At which share of Fe replaced by Ni does the lattice parameter a of FeS (single layer) reach 3.58 Å, within 0.01 Å? Calculations with PET-OMat-S in UPET answer this. At settings other than 0, 25, 50, 75 and 100 %, no runs can be done.

At 75 %, the first run gives 3.67 Å. That is too high, and one run does not show which way to go, so a second run follows at 50 %. It gives 3.63 Å. Following a straight line through the last two runs leads to about 19 %. At 25 %, nearest to that, the result is 3.61 Å. Moving further in the same direction, a run at 0 % yields 3.58 Å. This falls within the tolerance, so the search for 3.58 Å ends with four runs.

Below, the runs appear in the sequence in which they were carried out.

```
share replaced (%)	a (Å)
75	3.67
50	3.63
25	3.61
0	3.58
```